Matching a wanted change in volume per atom within oxygen-doped crystals

Using PBE in Quantum ESPRESSO 7.5, we calculate the change in volume per atom of 10 oxygen-doped crystals one after the other until one of them comes within 0.050 % of 0.875 %.

From earlier calculations, the distance to the site's neighbours of each candidate is already known. The values are listed below.

```
candidate,crystal structure,defect,mean distance to neighbours (Å)
Cs4HI2F,Cmmm,"O-doped, cell of 32 atoms",3.03
NbN,NiAs type,"O-doped, cell of 36 atoms",2.25
TaNb3C2,P3m1,"O-doped, cell of 24 atoms",2.23
AlGa2AsP2,Imm2,"O-doped, cell of 30 atoms",2.27
InBF4,Pnma,"O-doped, cell of 24 atoms",1.43
ZrC,rock salt,"O-doped, cell of 32 atoms",2.40
HfTiN2,P4/mmm,"O-doped, cell of 32 atoms",2.30
Na5C3N6,Im-3m,"O-doped, cell of 28 atoms",1.27
Si3Ge3N8,Pm,"O-doped, cell of 28 atoms",1.88
YSc2N3,Immm,"O-doped, cell of 30 atoms",2.37
```

In oxygen-doped crystals, as earlier results show, the change in volume per atom mostly decreases as the distance to the site's neighbours becomes larger. This served as our guide in the search. Our first candidate, O-doped TaNb3C2, gives a change in volume per atom of −0.356 %. The last result falls short, so we go to O-doped InBF4, where the distance to the site's neighbours is smaller (1.43 Å). The calculation gives 0.864 %. This is within the tolerance of the target value, so this crystal is the one we wanted and no further candidates need to be checked.